The question for this part of the work was at what biaxial strain in the (001) plane the volume per atom of TiVSi4 (Amm2) comes to 14.02 Å³, within 0.03 Å³. We answered it with PBEsol calculations in GPAW 26.7.0. Only the settings 0, +1.2, +2.4 and +3.6 % were available for runs, and no values between them have been computed.

At 0 %, the first calculation returned 13.39 Å³. Since stretching a crystal usually gives it more volume, and the value found so far was too low, the search shifted to +2.4 %, where the result was 13.79 Å³. Following a straight line through the previous two results, we expected to meet the target at about +3.8 %. The closest available setting, +3.6 %, gave 14.01 Å³. That is close enough to the target of 14.02 Å³, and no further runs were needed.